The aim is to find, among 8 crystals that contain magnesium, one with a maximum zone-centre phonon frequency without LO shift of 294.8 cm⁻¹ to within 10.0 cm⁻¹. Each candidate is calculated in turn with PBE in VASP 6.6.1.

Below is the volume per atom of each candidate, as obtained in earlier calculations.

```
candidate  structure  volume per atom (Å³)
MgGa2P2     P6_3/mmc                 19.69
Li2MgI4        P-42m                 37.85
MgZn3Se4       Pm-3m                 19.76
MgTe       NiAs type                 26.65
Mg5SeS4          R3m                 23.78
Mg3ZnO4       P4/mmm                  9.75
MgZrO3           R3c                 11.76
MgNi3C         Pm-3m                 11.15
```

The choice is guided by earlier results for crystals that contain magnesium: where the volume per atom is larger, the maximum zone-centre phonon frequency without LO shift is mostly lower.

We begin with Mg5SeS4, which gives 395.3 cm⁻¹.

The result exceeds the target. We move to a larger volume per atom and take MgTe (26.65 Å³), which yields 296.9 cm⁻¹.

With this, the crystal that was looked for is found.